# Working out the strain along [001] under uniaxial stress needed for a given volume per atom in BaSrNiWO6 (F-43m)

We wanted to find the strain along [001] under uniaxial stress at which BaSrNiWO6 (F-43m) had a volume per atom of 12.745 Å³, give or take 0.008 Å³. For that we ran r2SCAN in VASP. Only the settings -1.6, -0.8, 0, +0.8 and +1.6 % are admissible for the calculations.

To begin with we ran at −0.8 %, and the result was 12.708 Å³. Since stretching a crystal usually gives it more volume, and our value was too low, we went to 0 % next. It came out at 12.749 Å³. That fell inside the tolerance, and we were done after two runs.